## LiAlO2 (P4_12_12): share of Li replaced by Na needed for a chosen formation energy

Target: a formation energy of −2.56 eV/atom for LiAlO2 (P4_12_12), within 0.01 eV/atom, to be reached by adjusting the share of Li replaced by Na. Runs use PBE in the unnamed plane-wave code. Calculations are available at 0, 25, 50, 75 and 100 % and at no other settings.

The first run, at 50 %, gives −2.62 eV/atom.

This falls short, and the right direction is not yet known. A second run at 100 % gives −2.56 eV/atom. This is within the tolerance, so the search ends.